The task is to find the biaxial strain in the (0001) plane at which ZrHfCN (R3m) has a mean nearest-neighbour distance of 2.256 Å. A deviation of 0.001 Å is allowed. Each run uses PBEsol in VASP. Only a fixed set of settings is available. These are -2.25, -1.5, -0.75 and 0 %.

The first run is at 0 %. It gives 2.281 Å. So far the result is too high. Since stretching a crystal usually moves its atoms apart, we move to −0.75 %. The result is 2.272 Å.

A straight line through the last two runs reaches the target at about −2.08 %. The nearest available setting is −2.25 %. It gives 2.256 Å. This value is close enough to the target. No further runs are needed.

The following table summarizes each run from the steps above. Rows appear in the order of the calculations.

```
strain (%)  mean nearest-neighbour distance (Å)
0                                         2.281
−0.75                                     2.272
−2.25                                     2.256
```